Which of 12 films that contain aluminium has a minimum direct gap of 1.84 eV, within 0.20 eV? The minimum direct gap is calculated one candidate at a time with PBEsol in Quantum ESPRESSO.

The following table gives the mean nearest-neighbour distance of every candidate. The values come from earlier calculations.

| candidate | crystal structure | film | mean nearest-neighbour distance (Å) |
|---|---|---|---|
| Sc3Al2N5(001) | Immm | 22.8 Å | 2.088 |
| Al4C3(11-20) | R-3m | 6.7 Å | 1.952 |
| LiAlF4(110) | P-43m | 8.8 Å | 1.717 |
| Al2O3(11-20) | R3m | 7.5 Å | 1.797 |
| AlInAsP(11-20) | R3m | 4.1 Å | 2.395 |
| Li2AlGaO4(010) | C2/m | 7.1 Å | 1.896 |
| LiAlO2(11-20) | R-3m | 8.4 Å | 1.879 |
| AlGa3As3P(11-20) | R3m | 7.9 Å | 2.399 |
| AlGaInN3(010) | Cm | 6.5 Å | 1.891 |
| AlPO4(110) | C222_1 | 5.1 Å | 1.579 |
| Sc2Al3GaN6(10-10) | – | 9 Å, Sc at the surface | 1.921 |
| Al2GaN3(010) | Imm2 | 18.7 Å | 1.880 |

For films that contain aluminium, a larger mean nearest-neighbour distance mostly goes with a smaller minimum direct gap. The choice of candidate follows this. LiAlF4(110) is calculated first. The minimum direct gap is 6.67 eV. The result exceeds the target. We move to AlInAsP(11-20), with a larger mean nearest-neighbour distance of 2.395 Å, and get 1.96 eV. This crystal matches the target. No further candidates are needed.